Calculations with r2SCAN in the unnamed code are run on one candidate at a time to find which of 15 crystals of space group P3m1 has a volume per atom of 25.4 Å³, within 0.8 Å³.

For every candidate, the mean atomic mass is known in advance and is listed in the following table.

```
candidate    mean atomic mass (u)
NbVN2                        43.0
Ti2AlCu                      46.6
Cd4Te2SeS                   102.0
GaIn2As2P                    80.0
Cd2HgSe3                    110.4
MgVN2                        25.8
Ge7Sn                        78.4
Mg4Zn3NiO8                   30.0
Ga2InBAs4                    70.6
SiSn2                        88.5
In2Cu2Au                    110.7
Sr3ZrTiRuO9                  43.1
GaAlN2                       31.2
CsScWMoO8                    48.8
YGa2In3N6                    54.7
```

In earlier results for crystals of space group P3m1, a larger volume per atom mostly appears together with a higher mean atomic mass, and the search used this relation to decide which candidates to calculate.

A first calculation, for Ga2InBAs4, returns 21.8 Å³. Since the value lies below the target, the search moves to a higher mean atomic mass and takes SiSn2 (88.5 u), which yields 29.8 Å³. The last two results, joined by a straight line, point to a mean atomic mass of about 78.7 u. Since Ge7Sn comes nearest among those left, with 78.4 u, it is calculated next and gives 24.3 Å³. A linear estimate from the last two results suggests a mean atomic mass of about 80.4 u. Among the crystals not yet calculated, GaIn2As2P is the closest, at 80.0 u, and its result is 25.7 Å³. That result matches the target of 25.4 Å³, so this crystal is the one that was sought.